One at a time, candidates from 13 crystals that contain scandium are calculated with r2SCAN in the unnamed code, until one shows a phonon-limited resistivity at 300 K of 30.25 μΩ cm within 1.00 μΩ cm. The table below lists the Drude plasma energy of every candidate, taken from earlier calculations.

```
candidate         structure  Drude plasma energy (eV)
ScSi2                  Cmcm                     5.444
Sc2AsTe                R-3m                     3.751
ScZrN2                 R-3m                     6.525
ScTe              NiAs type                     3.131
ScHfN2                 R-3m                     6.772
Sc2GeS                 R-3m                     2.855
Sc3GaO                Pm-3m                     3.641
ScRu              CsCl type                     7.603
ScSb              rock salt                     2.625
BaScO3     cubic perovskite                     2.777
Sc3InB                Pm-3m                     2.796
Sc2AsS                 R-3m                     4.956
La3ScO                Pm-3m                     4.250
```

Among crystals that contain scandium, a higher Drude plasma energy has mostly gone with a lower phonon-limited resistivity at 300 K in earlier results, and the search uses this as a guide. The search starts with ScTe, whose phonon-limited resistivity at 300 K comes out as 45.12 μΩ cm. Too high, so La3ScO is tried next, with a higher Drude plasma energy of 4.250 eV. Its result is 30.28 μΩ cm. With this result the target is met, and the search among the crystals is complete.